We search 12 crystals that contain tin for a transverse speed of sound of 2.6 km/s, within 0.1 km/s, using PET-MAD-S 1.6 calculations in UPET 0.3.1, one candidate after another.

Known in advance is the mean atomic mass of each candidate, as listed here:

| candidate | structure | mean atomic mass (u) |
|---|---|---|
| Cu4GeSnTe6 | Cm | 100.93 |
| SnPbC2 | P3m1 | 87.48 |
| Cu2HgSnTe4 | I-4 | 119.60 |
| Sn6Te2Se3S | C2/m | 103.04 |
| Si4Ge5Sn | I-4 | 59.42 |
| CaCuAuSn2 | P2/c | 107.60 |
| Si4SnC5 | Cm | 29.11 |
| MgSn2Bi2 | R-3m | 135.94 |
| Mg3Sn | Cu3Au type | 47.91 |
| V5Sn | Cmmm | 62.24 |
| GeSn2S3 | P-3m1 | 67.70 |
| Cu4AgSn | F-43m | 80.13 |

Earlier results for crystals that contain tin show that those with a higher mean atomic mass mostly have a lower transverse speed of sound, and this guides the choice.

The search begins with V5Sn, whose transverse speed of sound is 3.1 km/s.

Since the result is too high, we pick a crystal with a higher mean atomic mass, namely Cu4AgSn (80.13 u), and get 2.1 km/s.

Drawing a straight line through the last two results gives a mean atomic mass of about 71.19 u. The closest remaining candidate is GeSn2S3, at 67.70 u, which gives 2.6 km/s.

Since the result lies within the tolerance, the search is over and this crystal is the one sought.